For ZnCdTe2 (R3m) we search for the biaxial strain in the (0001) plane that gives a volume per atom of 29.571 Å³ within 0.040 Å³. Each run is an LDA calculation in the unnamed plane-wave code. Only -2.25, -1.5, -0.75 and 0 % are available as settings for a run.

We start at 0 % and get 29.850 Å³.

Our last value was too high, and since stretching a crystal usually gives it more volume, we know where to look next. The run at -1.5 % gives 29.283 Å³.

A straight line through the last two runs reaches the target at about -0.74 %. The nearest setting we can use is -0.75 %, and it gives 29.567 Å³.

The result lies within the tolerance, and we stop the search at this point.